### Which strain along [001] under uniaxial stress gives CsZn4P3 (P4/mmm) the wanted minimum direct gap

To find the strain along [001] under uniaxial stress that gives CsZn4P3 (P4/mmm) a minimum direct gap of 0.313 eV within 0.009 eV, I ran r2SCAN calculations in VASP 6.6.1. The available settings for runs are -1.2, 0, +1.2 and +2.4 %, and no others.

At 0 %, the first run gives 0.379 eV. Too high. One point does not tell which way to move, so the next run is at -1.2 % and gives 0.311 eV. That is within the tolerance of the target, so the search ends here.